Runs with SCAN in VASP determine the share of Sc replaced by Hf at which Sc6FeSb2 (P-62m) has a density of 4.5 g/cm³, within 0.4 g/cm³. Runs are possible at 0, 16.7, 66.7, 83.3 and 100 % only.

The search begins at 66.7 %, which yields 10.0 g/cm³. The result lies above the target. A second run at 0 % shows the direction and gives 4.8 g/cm³. This meets the target of 4.5 g/cm³ within the tolerance, so no further run follows.